# Finding the biaxial strain in the (001) plane at which NbAlO4 (C2/m) reaches a set density

Goal: a density of 4.386 g/cm³ for NbAlO4 (C2/m), within 0.010 g/cm³, by adjusting the biaxial strain in the (001) plane. All runs use SevenNet-l3i5 in SevenNet. Only the following settings can be used for a run: -4.5, -3, -1.5 and 0 %.

At 0 %, the first calculation yields 4.161 g/cm³. The value so far is too low. Since stretching a crystal usually lowers its density, I moved to -1.5 %, which gave 4.242 g/cm³. The straight line through the last two results crosses the target at about -4.2 %. At the nearest setting, -4.5 %, I get 4.393 g/cm³. The search is complete after three runs, as the result falls within the tolerance.